Among 13 crystals of three elements, the aim was a band gap of 5.964 eV to within 0.200 eV. Each candidate was calculated in turn with HSE06@PBE in GPAW 26.7.0. Before these calculations, the crystal structures were relaxed with PBEsol.

The known mean atomic mass of all candidates is given below.

| candidate | mean atomic mass (u) |
|---|---|
| Bi3AsS3 (R3m) | 114.01 |
| Zn2SnO4 (I-42d) | 44.78 |
| Na6I5Cl (C2/m) | 67.32 |
| Be3Te2S (Cc) | 52.38 |
| LiGaS2 (P2_1) | 35.20 |
| YH3O3 (P6_3) | 19.99 |
| RbTlTe (Pnma) | 139.15 |
| Mg3ZnF8 (Cmmm) | 24.19 |
| Ba2ZnAs2 (Ibam) | 97.98 |
| CaZnO2 (R3m) | 34.36 |
| MgZn3S4 (Pmc2_1) | 43.59 |
| K3ZnH5 (I4/mcm) | 20.86 |
| KHgS (C2/m) | 90.58 |

Earlier results for crystals of three elements showed that those with a higher mean atomic mass mostly had a smaller band gap, and this guided the choice.

For the first candidate, Zn2SnO4, the band gap came out as 2.613 eV.

Too low: the next choice was YH3O3, whose mean atomic mass was lower at 19.99 u. The result was 5.952 eV.

This crystal was the one sought, which ended the search.